### Finding the strain along [100] under uniaxial stress that gives BaSrTi2O6 (I4mm) the wanted mean nearest-neighbour distance

We looked for the strain along [100] under uniaxial stress at which the mean nearest-neighbour distance of BaSrTi2O6 (I4mm) comes to 2.093 Å, give or take 0.001 Å. All runs were done with PBEsol in VASP. Runs exist for 0, +1.5, +3 and +4.5 % and for no other settings.

Starting at 0 %, we get 2.083 Å. The value so far is too low. Since stretching a crystal usually moves its atoms apart, the next setting to try is +1.5 %, which gives 2.093 Å. It is within the tolerance, so the search is done after two runs.